We want to know the strain along [0001] under uniaxial stress at which Ga2TeSe (P-3m1) has a band gap of 1.04 eV, to within 0.02 eV. The runs below were done with HSE06 in VASP 6.6.1. Before these calculations, all structures had been relaxed with PBE+D3(BJ). Results can be looked up for the settings -3.6, -2.4, -1.2 and 0 %, but not for any intermediate setting.

A first calculation at 0 % yields 1.13 eV. With the first run at the edge of the range and its value too high, there is just one direction left. We continue with -2.4 % and obtain 0.92 eV. A straight line through the two latest points meets the target at roughly -1.0 %, so the next run is at the nearest available setting, -1.2 %. It yields 1.03 eV. This is within the tolerance, so the search stops here.